Which of the films that contain lanthanum has the desired ionisation energy

Which of 12 films that contain lanthanum has an ionisation energy of 5.45 eV, within 0.10 eV? To answer this, PBEsol calculations are run in SIESTA 5.4.2 on one candidate after another.

Earlier calculations give the band gap for each candidate, as shown in the following table.

| candidate | crystal structure | film | band gap (eV) |
|---|---|---|---|
| LaNbO4(001) | I4_1/a | 5.9 Å | 4.0 |
| La2LuYO6(11-20) | P3m1 | 5.6 Å | 2.9 |
| LaScO3(001) | Pnma | 11.3 Å | 3.6 |
| LaNiBi(110) | half-Heusler | 4.7 Å | 0.8 |
| LaCl3(10-10) | P6_3/m | 13.2 Å | 3.8 |
| La2O3(11-20) | P-3m1 | 9.8 Å | 3.2 |
| LaYO3(11-20) | P-3m1 | 5.7 Å | 2.8 |
| LaTaO4(010) | C2/c | 11.4 Å | 3.8 |
| BaLaYHfO6(001) | – | 9 Å, Y at the surface | 3.6 |
| LaNbSi2O8(100) | I-4m2 | 3.4 Å | 1.2 |
| KLaHf2O6(100) | I-42m | 5.7 Å | 3.8 |
| Ba2LaNbO6(010) | C2/m | 6.1 Å | 2.8 |

Among films that contain lanthanum, earlier results show that those with a larger band gap mostly also have a higher ionisation energy. This trend guided the choice of candidates. The first candidate is LaNbO4(001), and its ionisation energy comes out as 6.62 eV. This is too high, so a crystal with a smaller band gap is tried next: La2O3(11-20), whose band gap is 3.2 eV. It gives 3.70 eV. Since the result lies below the target, the next candidate should have a larger band gap. This is LaCl3(10-10), with 3.8 eV, and its calculation gives 7.45 eV. The value exceeds the target, and the search therefore moves to a smaller band gap. For LaScO3(001), with a band gap of 3.6 eV, the result is 5.48 eV. This crystal therefore meets the target of 5.45 eV, and no further candidates need to be examined.